Goal: find the biaxial strain in its plane at which the film height of Zr4Se7S (single layer) reaches 3.298 Å, within 0.008 Å. Calculations with PET-OMat-S in UPET are used to answer this. Of all possible settings, only -1.5, 0, +1.5 and +3 % can be used in a run.

Starting point +3 % yields 3.128 Å.

With the starting run at the edge of the range and its value too low, all remaining candidates lie on one side. Result for +1.5 %: 3.184 Å.

A straight line through the last two runs reaches the target near -1.6 %. The nearest available setting is -1.5 %, which gives 3.295 Å.

This meets the tolerance. Search finished.